Here the task is to find, among 13 crystals of space group P3m1 that contain phosphorus, a crystal whose elastic constant C33 is 154 GPa, with a tolerance of 6 GPa. Each candidate is calculated separately with MACE-MPA-0+D3(BJ), running MACE. Earlier calculations give me the mean nearest-neighbour distance for each candidate, as follows.

```
candidate   mean nearest-neighbour distance (Å)
In6SbAs2P3                                2.592
CuSbPI                                    2.624
CuSbPBr                                   2.565
Al4SbAs2P                                 2.438
GaBP2                                     2.062
CuAsPCl                                   2.441
Ga4SbAs2P                                 2.446
GaAlP2                                    2.362
Al5InP6                                   2.374
In4SbAs2P                                 2.637
CuSbPCl                                   2.509
Al3AsP2                                   2.369
AlGa2AsP2                                 2.368
```

Earlier results tell me that, for crystals of space group P3m1 that contain phosphorus, the elastic constant C33 mostly goes down when the mean nearest-neighbour distance goes up. This guides which candidate I try next.

My first choice is In4SbAs2P, with a result of 106 GPa. The value falls short, so I look for a smaller mean nearest-neighbour distance and pick CuSbPCl, at 2.509 Å. Its result is 107 GPa. Since the value lies below the target, I choose a crystal with a smaller mean nearest-neighbour distance. This is Al5InP6 (2.374 Å), which gives 171 GPa. A straight line through the last two results puts the target at a mean nearest-neighbour distance of about 2.410 Å. Of the crystals left, Al4SbAs2P comes nearest, at 2.438 Å, and it gives 162 GPa. From a linear estimate based on the last two results, the target should lie near a mean nearest-neighbour distance of 2.495 Å. The closest remaining candidate is Ga4SbAs2P (2.446 Å). It gives 155 GPa. That is within the tolerance, so this is the crystal I was looking for.